Exercise: at which biaxial strain in the (001) plane does the volume per atom of CoNi2Cu (P4mm) reach 10.941 Å³, within 0.020 Å³? Calculations with EAM in LAMMPS answer this. Runs are possible only at -3, -2, -1 and 0 %.

A first run at 0 % yields 11.171 Å³. With the value too high and given that stretching a crystal usually gives it more volume, the search moves to −2 %. Result: 10.995 Å³. A linear estimate gives about −2.6 %. The nearest setting that can be run is −3 %. It gives 10.903 Å³. Neither −3 % nor −2 % is within the tolerance, although 10.941 Å³ lies between their results. Of the two, −3 % is closer, with 10.903 Å³. Straight-line interpolation puts the target at about −2.6 %.